# Finding the strain along [11-20] under uniaxial stress at which Zr2SiGeO8 (P3) reaches a target effective hole mass

Using PBEsol in VASP, we search for the strain along [11-20] under uniaxial stress at which the effective hole mass of Zr2SiGeO8 (P3) equals 2.266 mₑ to within 0.005 mₑ. The calculations, however, can be carried out only at -1.5, -0.75, 0, +0.75 and +1.5 %, so any answer has to come from among these settings.

The first run, at 0 %, gives 2.198 mₑ. This is too low, and a single run does not tell us which way to move, so we make a second run at +1.5 %. It gives 2.268 mₑ. The result therefore lies close enough to the target of 2.266 mₑ, and we stop after two runs.